Matching a target formation energy among crystals of four elements

Which of 12 crystals of four elements has a formation energy of -0.740 eV/atom, within 0.090 eV/atom? The formation energy is calculated with r2SCAN in VASP, one candidate at a time. From previous calculations, the mean nearest-neighbour distances of the candidates are:

| candidate | mean nearest-neighbour distance (Å) |
|---|---|
| La2MgTlAg4 (P4/mmm) | 3.1123 |
| Ba2ScZrO6 (Fm-3m) | 2.2698 |
| AlCd2AgSe4 (I-42m) | 2.4952 |
| BaCaLi2H6 (Fm-3m) | 2.0710 |
| Al2Ga2SbAs3 (Pmm2) | 2.4818 |
| TiV2RuO6 (R3) | 1.9728 |
| TiNb3CN3 (P4/mmm) | 2.1960 |
| TaAl2N3O (Immm) | 1.8473 |
| TiCoCu2Se4 (I-42m) | 2.4089 |
| ZnCuSi2O6 (R3) | 1.8125 |
| GeSnTeSe (R3m) | 2.8289 |
| AlAgMo2O8 (P2/c) | 1.8499 |

To choose among the candidates, we use what earlier results show for crystals of four elements: a larger mean nearest-neighbour distance mostly comes with a higher formation energy.

1. The search begins with TiV2RuO6, whose formation energy is -2.454 eV/atom.
2. The value falls short, so the next choice is AlCd2AgSe4, with a larger mean nearest-neighbour distance of 2.4952 Å. It comes out at -0.749 eV/atom.

The result is within the tolerance. This is the crystal we were searching for.